### Screening crystals that contain nickel by transverse speed of sound

I look among 16 crystals that contain nickel for one with a transverse speed of sound of 2.500 km/s within 0.090 km/s, calculating each candidate in turn with CHGNet 0.3.0 in the chgnet package. The mean nearest-neighbour distance of each candidate is known from earlier calculations and is listed below.

```
candidate,structure,mean nearest-neighbour distance (Å)
TiZn3NiSiO8,R3m,1.85
ZnCdNi4O8,I-4m2,1.95
Mg3NiO4,Pm-3m,2.12
GaNi3,Cu3Au type,2.53
La2NiSnO6,P2_1/c,2.16
NiSi,P4/mmm,2.46
TiZn2Ni2SiO8,Imm2,1.85
CdNiO2,R-3m,2.21
ScNiBi,half-Heusler,2.71
Ca6Ti2CoNiO12,R32,2.09
Ti2CoNiO6,R3,1.92
Cr3NiO6,R3,1.98
NiF2,rutile,2.02
ZrTiCoNiO6,R3,1.99
Cs2NiF6,Fm-3m,2.12
La2TiNiO6,P4/mmm,2.09
```

Among crystals that contain nickel, those with a larger mean nearest-neighbour distance have mostly shown a lower transverse speed of sound in earlier results. I relied on this when selecting candidates.

Ti2CoNiO6 comes first, and its transverse speed of sound is 2.981 km/s.

To bring the value down, I pick Ca6Ti2CoNiO12, with a larger mean nearest-neighbour distance (2.09 Å), and get 3.449 km/s.

The result for Ca6Ti2CoNiO12 moved away from the target, against the rule of thumb, so the mean nearest-neighbour distance is not all that counts. I continue the search. Since the value is above the target, I choose NiSi, whose mean nearest-neighbour distance is larger at 2.46 Å. Its result is 2.532 km/s.

It matches the target of 2.500 km/s, so the search ends with this crystal.